Searching crystals of space group P2 for a wanted band gap

This search covers 11 crystals of space group P2. The goal is a band gap of 2.5 eV, within 0.2 eV. Candidates are calculated one at a time with PBEsol in the unnamed plane-wave code. The volume per atom of each candidate was calculated earlier. The next table gives these values.

```
candidate  volume per atom (Å³)
SnCO4                      10.6
MgTiTa2O8                  10.9
HfSiSn2O8                  10.9
SiGeSn2O8                  10.1
Hf2TiSiO8                  11.8
TiVWSi6                    13.2
CrMoBi4                    25.3
SiCO4                       9.6
GeCO4                      10.1
ZrTi3O8                    10.7
ZrTiWSi6                   14.4
```

Earlier data on crystals of space group P2 help here. In these, the band gap is mostly smaller where the volume per atom is larger. This tells us which candidate to try.

The first candidate is ZrTi3O8. Its band gap comes out as 2.8 eV. The last result is too high. We therefore try Hf2TiSiO8, whose volume per atom of 11.8 Å³ is larger. This gives 2.7 eV. This crystal meets the tolerance. The search ends after two runs.